Goal: find the shear strain between [110] and [001] that brings the mean nearest-neighbour distance of AlP (zinc blende) to 2.364 Å within 0.001 Å, using r2SCAN calculations in the unnamed plane-wave code. Only the following settings can be run: 0, +1.12, +2.25 and +3.38 %.

The first run, at 0 %, gives 2.372 Å. The first run was at the end of the setting range, and its value was too high. With only one direction left, I moved to +1.12 %, which gave 2.367 Å.

The straight line through the last two results meets the target at about +1.8 %. At +2.25 %, the closest setting, the result is 2.362 Å. I have to report that none of the settings fits. +1.12 % and +2.25 % are neighbours and bracket 2.364 Å, but both are outside tolerance. Of the two, +2.25 % is closer at 2.362 Å. A linear estimate between them gives about +1.8 %.